# Determination of the pressure at which Al3Pt2 (P-3m1) attains a prescribed density

Calculations with MACE-MPA-0, performed with MACE, are used to establish at which pressure the density of Al3Pt2 (P-3m1) comes to 10.4 g/cm³ within 0.1 g/cm³. The settings open to calculation are restricted to 0, 5, 10 and 15 GPa.

A value of 9.7 g/cm³ results from the first run, at 0 GPa. The value obtained so far is too low. Since pressure raises the density, the next run is made at 5 GPa, which gives 10.0 g/cm³. A linear estimate from the last two runs places the target at about 11.7 GPa. The run is therefore made at 10 GPa, the nearest available setting, and yields 10.2 g/cm³. If the last two runs are joined by a straight line, the target is reached at about 15.0 GPa. The nearest setting that can be used is 15 GPa, where the value is 10.4 g/cm³. Since this falls within the tolerance, the search is complete, four runs having been made.